# Pressure as a route to a target lattice parameter c in TaS2 (P6_3/mmc)

The question here is the pressure at which TaS2 (P6_3/mmc) attains a lattice parameter c of 11.619 Å, within 0.030 Å, and it is answered by calculations with optB88-vdW in CP2K. Runs could be performed at 0, 1.5, 3 and 6 GPa and at no other settings.

The first run, at 0 GPa, gives 12.297 Å. The value so far was too high. Since pressure usually shortens the lattice parameters, the next run moved to 1.5 GPa, which gave 12.057 Å. Drawing a straight line through the last two results puts the target near 4.2 GPa, so the next run is at 3 GPa, the closest setting available. It gives 11.881 Å. On a straight line through the two latest results, the target falls at about 5.2 GPa, and the run at 6 GPa, the nearest available setting, gives 11.610 Å. Since this is within the tolerance of the target value, the search was complete after four runs.